For Si3Ge (Pmn2_1), the biaxial strain in the (001) plane is sought at which the maximum zone-centre phonon frequency without LO shift comes to 503.3 cm⁻¹, with a tolerance of 1.0 cm⁻¹. Each run is a PBEsol calculation in GPAW 26.7.0. Calculations are available only at -1.5, -0.75, 0, +0.75 and +1.5 %.

At 0 %, the starting point, the value is 493.5 cm⁻¹. Since the result is too low and its dependence on the setting is not yet known, a second run follows at -1.5 %. It yields 505.5 cm⁻¹. The target lies between the results at -1.5 % and 0 %, so the next run is made at -0.75 %, which lies between them. It gives 499.5 cm⁻¹. The search ends without a suitable setting. The target 503.3 cm⁻¹ lies between the results for the neighbouring settings -1.5 % and -0.75 %, but neither falls within the tolerance. The closest is -1.5 %, with 505.5 cm⁻¹, and a straight line between the two results reaches the target at about -1.23 %.